Search log for CaMnSi (P4/nmm): which thickness of a film with (100) faces gives a work function of 1.71 eV, with a tolerance of 0.05 eV? Each point is an RPBE calculation in SIESTA. No relaxation was part of these runs. The structures had already been relaxed with PBE. Only 3.9, 5.9, 7.9 and 9.8 Å are available as settings for the runs.

First run at 9.8 Å: 2.71 eV. With the starting run at the edge of the range and its value too high, all remaining candidates lie on one side. Result for 5.9 Å: 2.46 eV. Still short of the target, though the direction was right. Next is 3.9 Å, with 1.69 eV. This meets the tolerance. Search finished.